The task is to set the share of Se replaced by S so that the volume per atom of Ga2TeSe2 (I4_1md) is 28.2 Å³, give or take 0.2 Å³. We use PBEsol calculations in the unnamed code. Only the following settings are possible for the runs: 0, 25, 50, 75 and 100 %.

At 100 %, the first run gives 25.2 Å³. The search started at one end of the range, and the result was too low. That leaves only the settings on one side. I chose 50 % for the next run. The result was 26.7 Å³. The last step helped, but it was too small. The next run is at 0 %, further on. It gives 28.2 Å³. So the target of 28.2 Å³ is met within the tolerance. It took three runs.